**Biaxial strain in the (0001) plane required for a given volume per atom in ScInO3 (R32)**

Task: find the biaxial strain in the (0001) plane at which ScInO3 (R32) has a volume per atom of 12.55 Å³ (tolerance 0.02 Å³). Calculations are run with SevenNet-0 in SevenNet 0.13.0. Calculations can be carried out at -1, 0, +1 and +2 % and at no other settings.

A first run at 0 % gives 12.67 Å³. The value so far is too high. Since stretching a crystal usually gives it more volume, the next setting was taken on the side this indicates: -1 %, which gave 12.55 Å³. The value is within the tolerance, and the search was stopped here, after two runs.